## Share of Se replaced by Te at which ZrSeS (single layer) attains the wanted band gap

The share of Se replaced by Te at which the band gap of ZrSeS (single layer) reaches 0.30 eV within 0.03 eV is sought. It is determined by PBEsol calculations with VASP. Calculations can be carried out only at 0, 25, 50 and 75 %.

Starting at 0 %, the result is 0.57 eV. The opening run at the outermost setting gave too high a value. The search was accordingly continued on the only side left, with 25 %, for which 0.30 eV was obtained. With this, 0.30 eV is matched within the tolerance after two runs, and the search is closed.